# Finding the biaxial strain in the (001) plane at which TaGa3 (I4/mmm) has the phonon-limited resistivity at 300 K we want

Here is the question. At which biaxial strain in the (001) plane does the phonon-limited resistivity at 300 K of TaGa3 (I4/mmm) reach 28 μΩ cm, within 1 μΩ cm? We answer it with PBEsol calculations in the unnamed code. The catch is that runs exist for -1.2, 0, +1.2 and +2.4 % and for nothing in between.

The search begins at +1.2 %, which gives 33 μΩ cm.

That is too high. One run does not tell us which way to go, so we try 0 %. It gives 28 μΩ cm.

That does it. At 0 % we get 28 μΩ cm, which counts as 28 μΩ cm. We needed two runs.